Finding a crystal with a target substitution energy among aluminium-doped crystals

Which of the 16 aluminium-doped crystals has a substitution energy within 0.06 eV of 0.54 eV? I calculated the candidates in turn with PBE, using GPAW. From earlier calculations, the change in volume per atom is already available for all candidates:

\begin{tabular}{lrrr}
\hline
candidate & crystal structure & defect & change in volume (\%) \\
\hline
Si9Ge7 & P3m1 & Al-doped, cell of 48 atoms & 0.50 \\
CdTe & C2 & Al-doped, −1.5\% biaxial strain in the (10-10) plane, cell of 24 atoms & -0.39 \\
ZnCd2S3 & P3m1 & Al-doped, cell of 24 atoms & 1.69 \\
Si5Ge3 & Pm & Al-doped, cell of 32 atoms & 0.86 \\
Si7Ge5 & P3m1 & Al-doped, cell of 36 atoms & 0.71 \\
Si5SnC6 & Cm & Al-doped, cell of 48 atoms & -1.16 \\
Si & Ia-3 & Al-doped, cell of 32 atoms & 0.33 \\
Si3N4 & Fd-3m & Al-doped, cell of 28 atoms & 1.11 \\
BeSnAs2 & R3m & Al-doped, cell of 28 atoms & -1.74 \\
Zn6SeS5 & P3m1 & Al-doped, cell of 36 atoms & 1.51 \\
Si5Ge6Sn & Pm & Al-doped, cell of 24 atoms & 0.83 \\
Ge3Sn & P3m1 & Al-doped, cell of 36 atoms & 0.06 \\
GeSnC2 & P3m1 & Al-doped, cell of 32 atoms & -0.10 \\
GeSn & zinc blende & Al-doped, cell of 32 atoms & -1.38 \\
Cd3SeS2 & P3m1 & Al-doped, cell of 36 atoms & -0.28 \\
SiGe6Sn & P3m1 & Al-doped, cell of 32 atoms & 0.30 \\
\hline
\end{tabular}

Earlier results for aluminium-doped crystals show that those with a larger change in volume per atom mostly also have a higher substitution energy, and this is used to guide the choice of candidates. For the first candidate, Al-doped BeSnAs2, the substitution energy comes out as -0.49 eV. The value is too low. Moving to a larger change in volume per atom, the next candidate was Al-doped Ge3Sn, with 0.06 %, and it gave 0.32 eV. A linear estimate from the last two points places the target near a change in volume per atom of 0.55 %. The closest remaining candidate is Al-doped Si9Ge7, at 0.50 %, which yielded 0.30 eV. The rule of thumb failed for Al-doped Si9Ge7, whose result lies further from the target. Clearly the change in volume per atom is not the only influence. Since the result is below the target, I chose a crystal with a larger change in volume per atom, namely Al-doped Si5Ge3 (0.86 %), which gave 0.57 eV. This is close enough: Al-doped Si5Ge3 gives 0.57 eV, so no further candidates were calculated.